For 9 films with (0001) faces that contain lead, a density of states near the Fermi level of 1.259 states/eV per atom is sought, within 0.030 states/eV per atom. One candidate at a time is calculated, using PBEsol in VASP. The mean nearest-neighbour distance of each candidate is known from earlier calculations. The values are listed below.

```
candidate      crystal structure                     film  mean nearest-neighbour distance (Å)
Pb3Sb2(0001)                   –  15 Å, Sb at the surface                                3.307
Pb(0001)                       –  15 Å, Pb at the surface                                3.428
Ti3Pb(0001)             P6_3/mmc                    4.7 Å                                2.739
Ti6InPb(0001)                  –  10 Å, In at the surface                                2.785
WPb2(0001)                P6_222                    7.6 Å                                2.877
Ti6AlPb(0001)                  –  10 Å, Al at the surface                                2.747
Sn2Pb3(0001)                   –  15 Å, Sn at the surface                                3.341
Ti6SnPb(0001)                  –  10 Å, Sn at the surface                                2.782
Ge2Pb3(0001)                   –  15 Å, Ge at the surface                                3.119
```

Earlier results for films with (0001) faces that contain lead show that those with a larger mean nearest-neighbour distance mostly have a lower density of states near the Fermi level. This is used to guide the choice.

First, Ti6AlPb(0001) is calculated. The result is 1.345 states/eV per atom.

This is too high. So a crystal with a larger mean nearest-neighbour distance is taken next: Ti6InPb(0001), with 2.785 Å. It gives 1.311 states/eV per atom.

The value is too high. The next candidate, WPb2(0001), has a larger mean nearest-neighbour distance (2.877 Å). For it, 1.256 states/eV per atom is obtained.

The target of 1.259 states/eV per atom is met by this crystal. The search stops here.